## Screening crystals that contain sulfur for a specified maximum zone-centre phonon frequency without LO shift

Among 11 crystals that contain sulfur, one is sought whose maximum zone-centre phonon frequency without LO shift lies within 10 cm⁻¹ of 327 cm⁻¹. Each candidate is calculated in turn with MACE-MPA-0 in MACE. Below is the known mean atomic mass of every candidate.

```
candidate     structure  mean atomic mass (u)
Y2SO2             P-3m1                  48.4
Zn6Cd2Se3S5        P3m1                  63.4
KNa2PS4           I-42m                  30.5
Nb2S5                C2                  49.4
Sc2GeS4           I-4m2                  41.5
CaMnS3           P6_3mc                  38.2
In6CS             P-6m2                  91.6
CaTe4S             Cmcm                  97.1
CdHg2Se2S          Imm2                 117.3
Cd2Sn2TeSeS2       Pmm2                  91.6
GaInS3              R3c                  56.1
```

For crystals that contain sulfur, previous results show that the maximum zone-centre phonon frequency without LO shift is mostly lower where the mean atomic mass is higher. The next candidate is chosen with this in mind. The calculation of Nb2S5, as first candidate, yields 394 cm⁻¹. The result exceeds the target. The next candidate therefore has a higher mean atomic mass: Zn6Cd2Se3S5 (63.4 u), which gives 308 cm⁻¹. A straight line through the last two results puts the target at a mean atomic mass of about 60.3 u. Of the remaining candidates, GaInS3 (56.1 u) comes nearest, and it gives 327 cm⁻¹. The result matches the target of 327 cm⁻¹, so this crystal is the one looked for, found after three runs.